### Crystals with the Heusler structure: selection by formation energy

Calculations with LDA in CP2K 2026.2 are made for one candidate after another, to find which of 9 crystals with the Heusler structure has a formation energy of -0.124 eV/atom within 0.020 eV/atom.

The mean nearest-neighbour distance of every candidate is known from previous calculations and is tabulated as follows.

```
candidate  mean nearest-neighbour distance (Å)
Ni2AgGe                                 2.5250
ZnCo2Ge                                 2.4267
Ni2AgSi                                 2.4906
MgNi2Sb                                 2.6220
ScNi2Sb                                 2.6421
YInCu2                                  2.8011
Ni2AgSn                                 2.6138
ZnNi2Cu                                 2.4124
Sc2ZnCd                                 2.9103
```

For crystals with the Heusler structure, previous results indicate that the formation energy is mostly lower where the mean nearest-neighbour distance is larger. Candidates are chosen accordingly.

The calculation for ScNi2Sb, the first candidate, gives a formation energy of -0.565 eV/atom. As the value is below the target, ZnCo2Ge is tried next, having a smaller mean nearest-neighbour distance (2.4267 Å). It yields -0.161 eV/atom. This is too low, so a crystal with a smaller mean nearest-neighbour distance is taken next: ZnNi2Cu, whose mean nearest-neighbour distance is 2.4124 Å. It gives -0.139 eV/atom. This crystal is the one sought, and the search ends here.